Matching a required effective electron mass within a set of crystals that contain germanium

The aim is to find, among 11 crystals that contain germanium, one with an effective electron mass of 0.200 mₑ to within 0.010 mₑ. I compute the effective electron mass for one candidate at a time using PBE in FLEUR.

For each candidate, earlier calculations provide the band gap, which I list below.

| candidate | band gap (eV) |
|---|---|
| ZnGeN2 (R-3m) | 0.694 |
| GeSnPb2Cl8 (P2/m) | 2.612 |
| Ga2Ge2O7 (Fd-3m) | 0.796 |
| HfGeO4 (I-4m2) | 2.826 |
| Mg2GeSnO6 (R3) | 2.986 |
| SiGe3O8 (Immm) | 1.920 |
| Mg2HfGeO6 (R3) | 3.767 |
| HfGeO4 (Cmmm) | 1.536 |
| GeTe (R3m) | 0.544 |
| Si3GeO8 (P2/m) | 3.533 |
| SiGe (P2_1/m) | 0.523 |

In earlier results for crystals that contain germanium, candidates with a larger band gap mostly showed a larger effective electron mass. I choose the next candidate accordingly.

I start with ZnGeN2, whose effective electron mass comes out as 0.421 mₑ.

Too high. A crystal with a smaller band gap comes next, namely SiGe at 0.523 eV, which gives 0.159 mₑ.

The result falls short of the target. I therefore choose GeTe, whose band gap is larger at 0.544 eV, and obtain 0.250 mₑ.

I stopped the search once no untried candidate remained with band gap between 0.523 eV and 0.544 eV, the range implied by my results and by the search rule. In total I made three runs. The closest I came was SiGe's 0.159 mₑ.